# Target maximum zone-centre phonon frequency without LO shift among crystals of space group Pm

Among 11 crystals of space group Pm, I search for a maximum zone-centre phonon frequency without LO shift of 552 cm⁻¹ within 10 cm⁻¹, using PET-OMat-S in UPET for one candidate after another. The table gives the known mean atomic mass of each candidate.

\begin{tabular}{lr}
\hline
candidate & mean atomic mass (u) \\
\hline
Hf3MoSi4 & 93 \\
GaIn5Sb6 & 115 \\
LiZnBe2Al2 & 24 \\
NiCu2Ag3Sn2 & 93 \\
Mg4TeSe2S & 52 \\
Hf2TiNiSi4 & 72 \\
MgCu3O4 & 35 \\
HfNiPt2Si4 & 92 \\
V3Co3Si2GeSn & 58 \\
CoPd3Pt4Si8 & 86 \\
ZrHfN & 95 \\
\hline
\end{tabular}

My choice was guided by earlier results for crystals of space group Pm. In these, a higher mean atomic mass mostly comes with a lower maximum zone-centre phonon frequency without LO shift. I start with HfNiPt2Si4, whose maximum zone-centre phonon frequency without LO shift comes out at 361 cm⁻¹. The result is too low. I move to a lower mean atomic mass and try Mg4TeSe2S (52 u), which gives 312 cm⁻¹. The result for Mg4TeSe2S moved away from the target, against the rule of thumb, so the mean atomic mass is not all that counts. I continue the search. To bring the value up, I pick LiZnBe2Al2, with a lower mean atomic mass (24 u), and get 582 cm⁻¹. A straight line through the last two results puts the target at a mean atomic mass of about 27 u. Of the remaining candidates, MgCu3O4 comes nearest (35 u), and it gives 551 cm⁻¹. It matches the target of 552 cm⁻¹, so the search ends with this crystal.